Finding the pressure that gives GaIn3Se3S (P3m1) the wanted band gap

For GaIn3Se3S (P3m1), I look for the pressure that brings the band gap to 0.53 eV, with a tolerance of 0.03 eV. Each run is an LDA calculation in CP2K. For this question, I am limited to 0, 1, 2 and 4 GPa.

My first run is at 0 GPa. The result is 0.37 eV.

Since I began at an extreme setting and the value was too low, every remaining candidate lies on one side of it. I therefore move to 2 GPa and obtain 0.44 eV.

A straight line through the last two runs reaches the target at about 4.6 GPa. The nearest setting available is 4 GPa, which gives 0.59 eV.

Between the neighbouring settings 2 GPa and 4 GPa the result passes 0.53 eV, but neither of them comes within the tolerance. Of the two, 4 GPa is closer, giving 0.59 eV. If I draw a straight line between them, it meets the target at roughly 3.2 GPa.